### Finding the share of F replaced by H that gives NaF (rock salt) the lattice parameter a we want

At what share of F replaced by H does the lattice parameter a of NaF (rock salt) reach 4.6627 Å, to within 0.0050 Å? In this example we answer that question with PET-OMAD-S calculations in UPET. You cannot pick any setting you like, though. A run can be carried out at 0, 25, 50, 75 and 100 % only.

The first run, at 50 %, gives 4.7085 Å.

The value is too high, but with only one run we do not yet know which direction to take. A second run at 25 % gives 4.6725 Å.

Since the last step did not go far enough, we carry on in the same direction to 0 % and obtain 4.6478 Å.

The search stops here without a setting that works. For 0 % and 25 %, which sit side by side among the available settings, the results lie either side of 4.6627 Å but both fall outside the tolerance. The better of the two is 25 %, at 4.6725 Å. A straight line between them crosses the target at about 15 %.